Searching crystals of three elements for a given formation energy

To find which of 14 crystals of three elements reaches a formation energy of -2.3927 eV/atom (within 0.1000 eV/atom), I calculated candidates one after the other using SevenNet-l3i5 in SevenNet. From calculations done before, the mean nearest-neighbour distance of each candidate is as follows:

```
candidate  structure  mean nearest-neighbour distance (Å)
LuScO3          R-3c                               2.0240
Ta2Mo3C5       P-6m2                               2.2134
CoAuSi2       Pmn2_1                               2.3075
Mg3ZnO4         Imma                               2.1240
LaSiGe         I-4m2                               2.7039
Ti2SO3          Amm2                               2.0083
Zn2SeS         P-4m2                               2.4025
Sc3In2N5        C2/m                               2.2826
NaLi2F3       P2_1/m                               2.0587
CaTiO3          Pnma                               2.0509
EuAl2In2        Imm2                               2.8548
Al4SbAs3        Amm2                               2.5238
Mn2CoNi         P2/m                               2.4481
Zr2HfO6        P-3m1                               2.2080
```

The guide here was a trend from earlier results for crystals of three elements, in which a larger mean nearest-neighbour distance mostly comes with a higher formation energy.

The first candidate was Sc3In2N5, and its formation energy came out as -1.0332 eV/atom.

Since the result was too high, I moved to a crystal with a smaller mean nearest-neighbour distance, LuScO3 (2.0240 Å), and got -3.3889 eV/atom.

A straight line through the last two results puts the target at a mean nearest-neighbour distance of about 2.1334 Å. Of the candidates left, Mg3ZnO4 comes nearest (2.1240 Å), and it gave -2.3541 eV/atom.

This one fits, and the search ended after three runs.